Search among crystals that contain cerium for a crystal with a prescribed band gap

The aim was to identify, among 12 crystals that contain cerium, a crystal whose band gap equals 0.73 eV to within 0.09 eV. Calculations at the r2SCAN level were run with the unnamed code for one candidate at a time.

The mean nearest-neighbour distance of each candidate is known from earlier calculations and is listed below.

\begin{tabular}{lr}
\hline
candidate & mean nearest-neighbour distance (Å) \\
\hline
Ce2CdSnO6 (R3) & 2.25 \\
Rb3CeF6 (Fm-3m) & 2.55 \\
Ce2AsN (R-3m) & 2.66 \\
Ce3ZrO8 (P4/mmm) & 2.30 \\
CePrH6 (P4/mmm) & 2.34 \\
CeO2 (rutile) & 2.26 \\
BaCe2SnO6 (R3) & 2.25 \\
CeZr3O8 (Pm-3m) & 2.23 \\
CeO2 (fluorite) & 2.35 \\
CeIr5 (P6/mmm) & 2.70 \\
CePdSn (half-Heusler) & 2.90 \\
CeO2 (I4\_1/amd) & 2.23 \\
\hline
\end{tabular}

Earlier results for crystals that contain cerium show that those with a larger mean nearest-neighbour distance mostly have a smaller band gap. This is used to guide the choice of candidates.

1. A first calculation for CeO2 (I4_1/amd) gave 2.00 eV.
2. The value exceeds the target. Accordingly, Rb3CeF6, whose mean nearest-neighbour distance is larger at 2.55 Å, was calculated next and yielded 0.70 eV.

This crystal meets the tolerance and is recorded as the result of the search, which required two runs.